The goal is a volume per atom of 21.13 Å³ for KTaS3 (R3m), within 0.10 Å³. We look for the pressure that gives it. The runs use r2SCAN in GPAW. Nothing between the listed points is computed. The available settings are 0, 2, 4, 6 and 8 GPa.

At 0 GPa, the first run gives 23.40 Å³. The value came out too high. What we know is that pressure lowers the volume per atom. So 4 GPa is the sensible next step. It gives 22.08 Å³. From a straight line through the last two runs, the target sits at roughly 6.9 GPa. Running at 6 GPa, the closest option, gives 21.59 Å³. Draw a straight line through the last two runs. It hits the target at about 7.9 GPa. The nearest setting we can use is 8 GPa, and it gives 21.16 Å³. That result falls inside the tolerance. The search ends here, with four runs in total.